Picking one of the crystals of space group I-42d that contain fluorine by its band gap on the k-point mesh

Among 9 crystals of space group I-42d that contain fluorine, we looked for one with a band gap on the k-point mesh of 4.32 eV, within 0.10 eV. The band gap on the k-point mesh was calculated with PBE+U in VASP 6.6.1, candidate by candidate. A gap below 0.1 eV counts as zero.

We started from earlier results. The table gives the volume per atom for each candidate.

| candidate | volume per atom (Å³) |
|---|---|
| NiP2F12 | 12.9 |
| MgV2F12 | 15.1 |
| MnAs2F12 | 15.3 |
| MnBi2F12 | 18.6 |
| MnIr2F12 | 16.4 |
| FeAs2F12 | 14.9 |
| FeSb2F12 | 16.7 |
| V2CdF12 | 17.0 |
| NiSb2F12 | 16.1 |

Earlier results for crystals of space group I-42d that contain fluorine showed a pattern. Those with a larger volume per atom mostly had a smaller band gap on the k-point mesh. This guided the choice.

The search began with MnIr2F12, which gave 0.00 eV.

The result was below the target. We chose NiP2F12, whose volume per atom was smaller at 12.9 Å³. It gave 4.39 eV.

That result lay within the tolerance. This was the crystal looked for, found after two runs.